### Screening films that contain chlorine by ionisation energy

Question: which of the 15 films that contain chlorine reaches an ionisation energy of 6.4 eV, within 0.1 eV? It is answered by calculating one candidate at a time with PBEsol in CP2K.

Given data: the band gap of every candidate, taken from earlier calculations.

```
candidate         crystal structure                     film  band gap (eV)
Li3ICl2(110)                 I4/mmm                   13.7 Å            4.7
BaCl2(111)                 fluorite                   12.5 Å            5.3
CsRbCl2(110)                 P4/mmm                    6.7 Å            4.6
CaCl2(111)                 fluorite                    3.8 Å            4.9
Na5BrCl4(11-20)                R-3m                    4.0 Å            4.2
Cs5RbCl6(10-10)               P-3m1                   12.6 Å            3.2
CsCuBrCl2(100)                 Cmcm                    7.2 Å            0.3
Rb2PdCl6(111)                 Fm-3m                   11.4 Å            1.3
RbKCl2(110)                       –   9 Å, Rb at the surface            4.3
CsKCl2(110)                       –   9 Å, Cs at the surface            4.0
LaCN2Cl(010)                 P2_1/m                    6.0 Å            3.0
Li2BrCl(11-20)                    –   8 Å, Cl at the surface            5.2
KCl(110)                          –    9 Å, K at the surface            4.4
Sr10N5Cl2F3(001)                  –  13 Å, Cl at the surface            1.3
Cu2AgCl3(100)                 I-4m2                    5.7 Å            1.1
```

To choose the next candidate, use the trend seen earlier for films that contain chlorine: those with a larger band gap mostly have a higher ionisation energy.

The search begins with Cu2AgCl3(100), which gives 5.1 eV. That is too low, so a crystal with a larger band gap comes next: LaCN2Cl(010), with a band gap of 3.0 eV. It gives 5.7 eV. The straight line through the last two points meets the target at a band gap near 5.2 eV. The candidate closest to this is Li2BrCl(11-20) (5.2 eV): 7.4 eV. By a linear estimate from the last two results, the target lies at a band gap near 3.9 eV. Closest among the rest is CsKCl2(110), at 4.0 eV, which gives 4.7 eV. Next comes Li3ICl2(110), whose band gap of 4.7 eV is nearest to 4.8 eV, where a straight line through the last two results reaches the target. It gives 6.4 eV. The search therefore ends here, after five runs, with the crystal that reaches 6.4 eV.